I search for the pressure that brings the density of HfN (rock salt) to 15.03 g/cm³ ± 0.06 g/cm³, calculating with LDA in the unnamed code. Available settings: -1, 0, 15 and 30 GPa. Calculations at other settings are not possible.

My first run is at 0 GPa. It gives 14.33 g/cm³. My current result is too low, and pressure raises the density. I therefore chose 30 GPa and obtained 15.58 g/cm³. The linear estimate from the last two runs is about 16.8 GPa. I run the closest setting, 15 GPa, and get 15.00 g/cm³. This meets the target within the tolerance, which ends the search after three runs.